# Identification of a crystal with a prescribed maximum zone-centre phonon frequency without LO shift among crystals of four elements

To identify which of 15 crystals of four elements reaches a maximum zone-centre phonon frequency without LO shift of 568 cm⁻¹ within 20 cm⁻¹, the maximum zone-centre phonon frequency without LO shift is calculated candidate by candidate with MACE-MPA-0 as implemented in MACE 0.3.16.

The table below lists the known mean atomic mass of each candidate.

```
candidate    structure  mean atomic mass (u)
LiInPb2O6         Pmm2                  63.2
LuScTa2O8           C2                  59.2
AlTlCO          P6_3mc                  64.8
CrAgWS4           P2/m                  67.4
MgPbSeC            R3m                  80.6
HfZn3SnO7         I4mm                  50.4
Cu2ReMoO6          R-3                  50.5
CuGeBiSe           R3m                 106.0
Mg2ZnCdS4           Pm                  44.3
Cd4Te2SeS          R3m                 102.0
CsKMnH6          F-43m                  25.9
Al3InSbAs3         R3m                  67.8
Zr2SnPb3O9        Cmmm                  71.1
Hf2TaC2N         P-3m1                  96.0
Ni3CuAg2Sn2         Pm                  86.6
```

Earlier results for crystals of four elements show that those with a higher mean atomic mass mostly have a lower maximum zone-centre phonon frequency without LO shift. This trend was used to guide the choice of candidates.

The first crystal examined is CrAgWS4, and its maximum zone-centre phonon frequency without LO shift is 356 cm⁻¹. The result lies below the target. Accordingly, Cu2ReMoO6, whose mean atomic mass of 50.5 u is lower, is calculated next and gives 596 cm⁻¹. To lower the result, a crystal with a higher mean atomic mass is selected: LiInPb2O6 (63.2 u). Its calculation yields 600 cm⁻¹. For LiInPb2O6, the result departs from the target rather than approaching it, which shows that the mean atomic mass does not fully determine the outcome. The search proceeds. To lower the result, a crystal with a higher mean atomic mass is selected: AlTlCO (64.8 u). Its calculation yields 578 cm⁻¹. This crystal is therefore the one that was sought, and the search was concluded after four runs.